## Locating the strain along [0001] under uniaxial stress at which InAlN2 (P3m1) attains a given volume per atom

We seek the strain along [0001] under uniaxial stress at which the volume per atom of InAlN2 (P3m1) equals 13.10 Å³ to within 0.01 Å³. The calculations use PBEsol as implemented in VASP. Runs are limited to -1.5, 0, +1.5 and +3 %, and no intermediate settings are available.

At -1.5 %, the starting point, the result is 12.83 Å³. So far the value is too low. It is known that stretching a crystal usually gives it more volume. The search therefore moves to +1.5 %, which gives 13.00 Å³. The last two results define a straight line that meets the target at about +3.3 %. At +3 %, the nearest setting available, the value is 13.10 Å³. This lies within the tolerance, and the search is complete after three runs in total.

A summary of these runs, in the order in which they were performed, is given in the following table.

```
strain (%),volume per atom (Å³)
-1.5,12.83
1.5,13.00
3,13.10
```